### Finding the pressure that gives Al2SbAs (P4/mmm) a chosen lattice parameter c

At which pressure does the lattice parameter c of Al2SbAs (P4/mmm) reach 5.3973 Å? We allow a tolerance of 0.0050 Å and find the answer with r2SCAN calculations in GPAW 26.7.0. Before we look for an answer, keep in mind that calculations can only be run at a fixed set of settings, namely 0, 1, 2 and 4 GPa.

We begin at 0 GPa. This first run gives 5.4889 Å. The value so far is too high. We know that pressure usually shortens the lattice parameters, so the next setting should lie on the side this points to. We try 1 GPa, which gives 5.4632 Å. A linear estimate from the last two runs puts the target at about 3.6 GPa. The nearest setting we can use is 4 GPa, which gives 5.3965 Å. We have reached 5.3973 Å within the tolerance, and the search ends here.